# Looking through crystals of space group P31m for a given effective electron mass

We want a crystal with an effective electron mass of 0.637 mₑ, give or take 0.050 mₑ, from a set of 10 crystals of space group P31m. Each candidate gets its own GFN1-xTB calculation in tblite 0.8.0. We have the band gap for all candidates from earlier calculations. They are listed here.

```
candidate	band gap (eV)
B6AsN5	4.61
B6PN5	5.41
B6As2PN3	0.30
Si5SnC6	2.83
Si3Ge2PbC6	2.23
Si5GeC6	2.83
B6AsP2N3	0.70
Cu6BrCl5	1.85
B6P5N	2.44
Cu6Br5Cl	2.13
```

We can use a trend seen before in crystals of space group P31m: a larger band gap mostly comes with a larger effective electron mass. It points to the next candidate. We start with B6As2PN3 and get 0.555 mₑ. That is too low, so next is a crystal with a larger band gap. This is B6AsP2N3, at 0.70 eV, and it gives 0.655 mₑ. This is the crystal we were looking for, so the search stops here.